# Tuning the biaxial strain in the (0001) plane to reach a chosen band gap in CdCO3 (R-3c)

Take CdCO3 (R-3c). We change its biaxial strain in the (0001) plane until the band gap is 4.24 eV, within 0.02 eV. The calculations are HSE06@PBE, done in GPAW 26.7.0. The geometries were fixed in advance. They had been relaxed with PBEsol. Nothing between the listed points is computed. The available settings are 0, +1.5, +3 and +4.5 %.

We start at 0 %. The result is 4.67 eV. With the extreme setting yielding an excessive value in the first run, the remaining candidates all lie on a single side. The subsequent calculation at +1.5 % returns 4.55 eV. Use the last two points for a linear estimate. That gives about +5.4 %. The available setting nearest to it is +4.5 %, with 4.24 eV. That result falls inside the tolerance. The search ends here, with three runs in total.